### Finding the biaxial strain in the (001) plane that gives W4Se7S (Cm) a target minimum direct gap

The aim of this search is to find the biaxial strain in the (001) plane at which the minimum direct gap of W4Se7S (Cm) reaches 1.57 eV, within 0.01 eV. Each run is a GFN1-xTB calculation in tblite. Runs are available only at the following settings: -3, -2, -1 and 0 %.

Starting at -1 %, the calculation returns 1.51 eV. That is lower than needed. To find out which way to go, a second run is made at -2 %, with the result 1.44 eV. The last two results define a straight line that reaches the target at about -0.1 %. Since the closest setting available is 0 %, the next run uses it and gives 1.57 eV. This result is within the tolerance, so the search ends here.